BN (R3m): finding the biaxial strain in the (0001) plane that gives the wanted minimum optical phonon frequency

To find the biaxial strain in the (0001) plane at which the minimum optical phonon frequency of BN (R3m) comes to 744.86 cm⁻¹, give or take 0.60 cm⁻¹, I did a series of rev-vdW-DF2 runs in VASP. Runs are possible at -1, 0, +1 and +2 % and at no other settings.

I started at 0 %, which gives 740.98 cm⁻¹.

The value is below the target. To see which direction raises it, I ran +1 % next and got 744.66 cm⁻¹. That is within the tolerance, so the search ends here.